Tuning the Fermi velocity of WMoN2 (Imm2) by strain along [100] under uniaxial stress

Calculations with r2SCAN in VASP 6.6.1 were used to determine the strain along [100] under uniaxial stress for which WMoN2 (Imm2) reaches a Fermi velocity of 5.879 ×10⁵ m/s, within 0.008 ×10⁵ m/s. The available runs are restricted to -2, -1, 0, +1 and +2 %, and intermediate settings were not computed.

The first run, at 0 %, gives 6.025 ×10⁵ m/s. This is too high, and since one run does not show which way to go, we made a second run at +1 %, which gives 5.972 ×10⁵ m/s. By a linear estimate from the last two results the target lies near +2.8 %, so the next run was at +2 %, the closest available, giving 5.881 ×10⁵ m/s. With this the target of 5.879 ×10⁵ m/s is met within the tolerance, and the search is complete.